The search covers 15 crystals that contain lutetium. For each candidate, SevenNet calculates the elastic constant C12 with SevenNet-0. The target is 123.2 GPa, with a tolerance of 4.0 GPa.

Earlier calculations provide the starting data. The table lists the formation energy for each candidate.

| candidate | formation energy (eV/atom) |
|---|---|
| LaLu2BiO6 (P-3m1) | −3.00 |
| LuYSc2O6 (R3) | −3.53 |
| Lu3PbS4 (Pm-3m) | −1.42 |
| Lu5Sc3Te (P-62m) | −0.27 |
| LuHgSn (half-Heusler) | −0.37 |
| LuY2ScO6 (P3m1) | −3.51 |
| LuTaS4 (P-4m2) | −1.19 |
| LaLuAl2O6 (P4/mmm) | −3.25 |
| LuScAlInO6 (R3) | −2.87 |
| LuYSn6 (P4/mmm) | −0.40 |
| LaLuPCl (R3m) | −1.69 |
| LuY2ClO4 (P4/mmm) | −3.28 |
| LaLu3S4 (Pm-3m) | −1.90 |
| LuScAl2O6 (P4/mmm) | −3.03 |
| LaLuCO (R3m) | −1.66 |

Earlier results for crystals that contain lutetium show that those with a higher formation energy mostly have a lower elastic constant C12. This guides the choice of candidates.

The search starts with LuTaS4. The result is 110.5 GPa.

Since the value is too low, the next crystal needs a lower formation energy. LaLuCO has a formation energy of −1.66 eV/atom. Its calculated value is 84.1 GPa.

For LaLuCO, the value went the wrong way. The formation energy alone does not determine the result. The search goes on. Since the value is too low, the next crystal needs a lower formation energy. LuScAlInO6 has a formation energy of −2.87 eV/atom. Its calculated value is 104.0 GPa.

The value is too low. LuY2ScO6 is calculated next, because its formation energy of −3.51 eV/atom is lower. The result is 168.2 GPa.

The linear estimate through the last two points is a formation energy of about −3.06 eV/atom. No remaining candidate matches it exactly. LuScAl2O6 is nearest, at −3.03 eV/atom, and gives 127.9 GPa.

A linear estimate from the last two results points to a formation energy of about −2.97 eV/atom. The closest remaining candidate is LaLu2BiO6, with −3.00 eV/atom. Its result is 125.4 GPa.

This is the crystal the search was looking for. It was found after six runs.